Locating the thickness of a film with (010) faces at which NbWSi2Ge2 (Cm) attains a given surface energy

We seek the thickness of a film with (010) faces at which the surface energy of NbWSi2Ge2 (Cm) equals 2.503 J/m² to within 0.004 J/m². The calculations use PBEsol as implemented in GPAW 26.7.0. Runs are limited to 4.9, 6.6, 8.2 and 9.8 Å, and no intermediate settings are available.

The initial calculation at 6.6 Å yields 2.487 J/m².

Because this is below the target and one run cannot show the trend, a second run at 9.8 Å is needed. It yields 2.501 J/m².

The result is within the tolerance of the target value, so no further runs are needed.